## Searching over the biaxial strain in the (0001) plane for a wanted in-plane stress in Al2BiP (R-3m)

We look for the biaxial strain in the (0001) plane that brings the in-plane stress of Al2BiP (R-3m) to -1.97 GPa (tolerance 0.40 GPa), calculating with PET-MAD-S 1.6 in UPET. Calculations can be done at -2.4, -1.2, +1.2 and +2.4 % and at no other setting.

We start at -2.4 % and get -4.18 GPa. We are too low at the moment. Since more stretching needs more tensile stress, -1.2 % is the sensible next step. It comes out at -2.03 GPa. That is within the tolerance, so the search stops here.